Among 13 crystals of three elements, we look for a volume per atom of 23.33 Å³, within 0.70 Å³. Calculations with SCAN in VASP test the candidates one after another. For every candidate, the mean atomic mass is known in advance:

```
candidate          structure  mean atomic mass (u)
CaBrCl          half-Heusler                    52
AlInO3                I4/mcm                    38
HfPbS3      cubic perovskite                    96
TiTaN2                  Imm2                    64
HfTaAl4                F-43m                    78
LiNbO3                  R-3c                    30
AlIn2N3                I-4m2                    50
GaBP2                  P-4m2                    36
Hf3Nb2Se10            I4/mmm                   101
Rh2WMo                P4/mmm                   121
InBiS2                 P-6m2                    97
NiPdGe                P4/nmm                    79
Cd4Te3Se                P3m1                   114
```

For crystals of three elements, earlier results help. When the mean atomic mass is higher, the volume per atom is mostly larger as well. The choice follows this trend.

We start with AlInO3. The result is 9.82 Å³. This falls short. A higher mean atomic mass should help, so HfPbS3 is tried. Its mean atomic mass is 96 u, its result 23.80 Å³. Close enough. This is the crystal with a result near 23.33 Å³, and no more candidates are needed.